This entry records the search for the thickness of a film with (111) faces at which the work function of Pt (fcc) reaches 5.816 eV, within 0.006 eV. Each run is a PBEsol calculation performed in VASP. Calculations are available only at the following settings: 6.8, 11.4, 15.9 and 20.5 Å.

A first calculation at 20.5 Å returns 5.789 eV. At the extreme setting used first, the value was too low. This leaves only the settings on one side to be tried. The run at 11.4 Å gives 5.815 eV. The result is within the tolerance, so no further run is needed. In total, two runs were made.